### Searching among crystals of space group C2/m for a crystal with a chosen formation energy

This search looks among 9 crystals of space group C2/m for a formation energy of −1.34 eV/atom within 0.09 eV/atom. Each candidate is calculated in turn with PBEsol in GPAW.

From earlier calculations, mean nearest-neighbour distance is already known for each candidate:

```
candidate	mean nearest-neighbour distance (Å)
Mn3Fe4Ni	2.4181
In3Cu	2.7926
HfNb4N5	2.1699
NbReGe4	2.6949
Al4Ni3	2.3961
BiSbTe2Se2	2.7023
Ge2OF5	1.8447
Sb4Te3Se3	2.8807
HfSi2GeO8	1.8332
```

Earlier results for crystals of space group C2/m show that those with a larger mean nearest-neighbour distance mostly have a higher formation energy. This guides the choice among the candidates.

The search begins with Al4Ni3, which gives −0.40 eV/atom. Too high. Next is HfNb4N5, whose mean nearest-neighbour distance of 2.1699 Å is smaller, with a result of −1.35 eV/atom. With this result the crystal that was looked for has been found.